We want the pressure at which HfO2 (P4_2/nmc) has a lattice parameter a of 3.5217 Å, to within 0.0020 Å. The runs below use PET-OMAD-S+D3(BJ) in UPET. Keep in mind that the calculations are available at 0, 4, 8 and 12 GPa and at no other settings.

Run 1 is at 0 GPa and yields 3.5385 Å. At this point the result is too high. It is known that pressure usually shortens the lattice parameters. Following that, the next run uses 4 GPa, and the value there is 3.5210 Å.

This is acceptably close to the target of 3.5217 Å, so the search is complete. Exactly 3.5217 Å corresponds, by interpolation between the runs, to about 3.84 GPa.